We want the biaxial strain in the (001) plane at which the band gap of HfTi2GeO8 (P2) comes to 4.80 eV, give or take 0.02 eV. Calculations with GLLB-SC in GPAW 26.7.0 should tell us. We did not relax the structures in this step. That had already been done with r2SCAN. Keep in mind that the calculations can only be done at -1.2, 0, +1.2 and +2.4 %.

Our first run is at 0 %. It comes out at 5.03 eV.

That is too high, and one run does not show which way to move, so the second run goes at -1.2 %. It gives 5.17 eV.

A linear estimate from the last two points puts the target near +2.0 %, so we run the closest setting, +2.4 %, and get 4.79 eV.

The search ends here, since this is within the tolerance. Total: three runs.